This search goes through 11 crystals that contain oxygen, calculating one mean nearest-neighbour distance at a time with LDA in the unnamed plane-wave code, until one comes within 0.02 Å of 2.06 Å.

For every candidate, the mean atomic mass is already known. It is given in the following table.

| candidate | mean atomic mass (u) |
|---|---|
| CoAgO2 (R-3m) | 50 |
| La2RuSbO6 (Fm-3m) | 60 |
| CsTiSeO (Pmm2) | 69 |
| CaCo2O4 (spinel) | 32 |
| Li8SiO6 (P6_3cm) | 12 |
| ScVO4 (I4_1/a) | 27 |
| BaTi2SnO7 (Imma) | 42 |
| Li2S5N2O (C2) | 22 |
| BaNbO3 (cubic perovskite) | 56 |
| AlGaIn2O6 (P-6m2) | 42 |
| ScAlO3 (R3c) | 24 |

We can narrow the search with a trend seen in earlier results for crystals that contain oxygen: those with a higher mean atomic mass mostly also have a larger mean nearest-neighbour distance. The first candidate is BaNbO3, with a mean nearest-neighbour distance of 2.19 Å. That is too high. Moving to a lower mean atomic mass, we take BaTi2SnO7, whose mean atomic mass is 42 u. Its result is 2.00 Å. The value lies below the target. We therefore choose a crystal with a higher mean atomic mass, namely CoAgO2 (50 u), which gives 2.05 Å. Since this is close enough to 2.06 Å, we have found the crystal and stop here after three runs.